Sought: a crystal among 11 crystals of space group Cm with a maximum zone-centre phonon frequency without LO shift of 905 cm⁻¹, to within 30 cm⁻¹. Calculations use r2SCAN in the unnamed plane-wave code, one candidate after another. Each candidate's bulk modulus is known from earlier calculations and appears in the following table.

| candidate | bulk modulus (GPa) |
|---|---|
| AlGaInP3 | 81.5 |
| Y2HfGeO7 | 115.8 |
| SiGe | 84.5 |
| Al4SbAsP2 | 75.3 |
| Ga4SbAsP2 | 72.3 |
| Y2SiGeO7 | 138.1 |
| Mg2HgSeS2 | 55.6 |
| In2SiGeO7 | 149.7 |
| In4SbAsP2 | 57.1 |
| YSc4InN6 | 196.8 |
| HfTi2Pb3O9 | 98.4 |

Within crystals of space group Cm, bulk modulus and maximum zone-centre phonon frequency without LO shift mostly rise together in earlier results, with a higher bulk modulus giving a higher maximum zone-centre phonon frequency without LO shift. This guides which candidate comes next. The first candidate is Al4SbAsP2, and its maximum zone-centre phonon frequency without LO shift comes out as 420 cm⁻¹. The result is too low. Next is Y2SiGeO7, whose bulk modulus is higher at 138.1 GPa, and it gives 1032 cm⁻¹. A straight line through the last two results puts the target at a bulk modulus of about 125.1 GPa. Of those left, Y2HfGeO7 comes nearest (115.8 GPa), and it gives 902 cm⁻¹. It is therefore the crystal that was sought, and no further candidates need checking.